One of 12 crystals of three elements is wanted whose mean nearest-neighbour distance is 2.4615 Å within 0.0200 Å. The mean nearest-neighbour distance comes from PBEsol runs in VASP, one crystal per run.

The table gives the known mean atomic mass of every candidate.

```
candidate,mean atomic mass (u)
CoCuSi2 (Pmn2_1),44.7
NbIr6W (P-6m2),178.8
Cu5AuSn2 (Pmm2),94.0
Ni2CuPt (P3m1),94.0
MnNiO2 (R-3m),36.4
MgZnSe2 (Pmc2_1),61.9
Mg2SeS (P-4m2),39.9
SiGe3O8 (P2),31.2
MgCuSn (half-Heusler),68.9
LaScFe4 (F-43m),67.9
Ag2Pd7Sn3 (P3m1),109.7
CoNi2Sn6 (I4/mmm),98.7
```

The mean atomic mass serves as a guide here, since earlier results for crystals of three elements show that a higher mean atomic mass mostly comes with a larger mean nearest-neighbour distance.

The first candidate is CoNi2Sn6, with a mean nearest-neighbour distance of 2.6600 Å. Too high, so next comes a crystal with a lower mean atomic mass: MgCuSn, at 68.9 u. It gives 2.6654 Å. MgCuSn gives a result further from the target than its mean atomic mass would suggest. The mean atomic mass is not all that counts, and the search goes on. Since that is too high, MnNiO2, with a lower mean atomic mass of 36.4 u, is next. Result: 2.1050 Å. From the last two results, a linear estimate puts the target near a mean atomic mass of 57.1 u. The next candidate is therefore MgZnSe2, with 61.9 u. It gives 2.4740 Å. The crystal fits the target 2.4615 Å. The search is finished.